**Search over strain along [100] under uniaxial stress for a target volume per atom in MnCrTl2Cl6 (P4/mmm)**

Goal: find the strain along [100] under uniaxial stress at which MnCrTl2Cl6 (P4/mmm) has a volume per atom of 25.29 Å³ within 0.01 Å³, using PET-OMat-S calculations in UPET. Sampling is restricted to -3, -2, -1 and 0 %, with nothing in between.

The search begins at 0 %, with a result of 25.39 Å³. It is known that stretching a crystal usually gives it more volume. With the current value too high, that points to −2 %, and the run there gives 25.20 Å³. Following a straight line through the last two runs leads to about −1.1 %. At −1 %, nearest to that, the result is 25.29 Å³. The target of 25.29 Å³ is met within the tolerance, and the search is complete after three runs.